This section determines the thickness of a film with (001) faces that brings the work function of HfPtSi (Pnma) to 4.21 eV, to within 0.02 eV, using PBE as implemented in CP2K 2026.2. Calculations are available only at the settings 3.8, 7.6, 11.3 and 15.1 Å.

The first run, at 11.3 Å, gives 4.18 eV.

Since the result is too low and its dependence on the setting is not yet known, a second calculation is made at 15.1 Å, giving 4.22 eV.

The result falls within the tolerance, which ends the search after two runs.